Target: a density of 8.09 g/cm³ for Pb4Te2SeS (Pmm2), within 0.03 g/cm³. Variable: biaxial strain in the (010) plane. Method: PBEsol in Quantum ESPRESSO 7.5. The set of possible settings is fixed. It consists of -1.6, -0.8, 0, +0.8 and +1.6 %.

First run: 0 %, giving 8.23 g/cm³. Because stretching a crystal usually lowers its density and the current value is too high, the next setting to try is +1.6 %. This yields 7.99 g/cm³. By a linear estimate the target lies near +0.93 %. The nearest setting available is +0.8 %. Result: 8.11 g/cm³. The tolerance is met. The search stops here.